The aim was to find the pressure for which HfSn3O8 (Cmmm) has a lattice parameter b of 10.2310 Å, to a tolerance of 0.0040 Å. Calculations were carried out with CHGNet 0.3.0 in the chgnet package. Runs are available at 0, 1.5, 3 and 4.5 GPa and at no other settings.

An initial calculation at 0 GPa returned 10.2571 Å. The current result was too high, and given that pressure usually shortens the lattice parameters, the appropriate next setting was 1.5 GPa. This run returned 10.2297 Å. With this value inside the tolerance, the search was concluded.